We look for the pressure that gives MnCdO2 (R-3m) a density of 7.31 g/cm³, within 0.03 g/cm³. Each run is a PBE calculation in GPAW 26.7.0. Runs were possible at a fixed set of settings only. These were 0, 5, 10 and 15 GPa.

At 0 GPa, the calculation gives 6.70 g/cm³. The current value is too low. Here the physics helps, since pressure raises the density. The next setting is therefore 5 GPa. It gives 6.92 g/cm³.

Draw a straight line through the last two points. It reaches the target near 13.9 GPa. At 15 GPa, the nearest option, the result is 7.31 g/cm³. The result at 15 GPa, 7.31 g/cm³, is within range of 7.31 g/cm³. So 15 GPa is the answer, after three runs.